**Determination of the biaxial strain in the (010) plane that yields a prescribed band gap in NbInO4 (Cmmm)**

For NbInO4 (Cmmm), the biaxial strain in the (010) plane giving a band gap of 3.85 eV within 0.02 eV is searched for, using HSE06@PBE as implemented in GPAW. The crystal structures had previously been relaxed with PBEsol. The settings considered here are restricted to 0, +1.2, +2.4 and +3.6 %.

The search is begun at 0 %, where 4.05 eV is found. Since the result at the outermost setting already exceeded the target, only settings on one side were left. The calculation was then repeated with +1.2 %, which gave 3.98 eV. From a straight line through the two most recent results, the target is expected at about +3.4 %. The run is made at +3.6 %, the nearest available setting, and gives 3.82 eV. Since the target is bracketed by the runs at +1.2 % and +3.6 %, an intermediate setting, +2.4 %, is chosen. It yields 3.90 eV. No setting was found that meets the target. The results for +2.4 % and +3.6 %, which are adjacent, enclose 3.85 eV, yet both lie outside the tolerance. The nearest value, 3.82 eV, is obtained with +3.6 %, and a straight line between the two results reaches the target at roughly +3.1 %.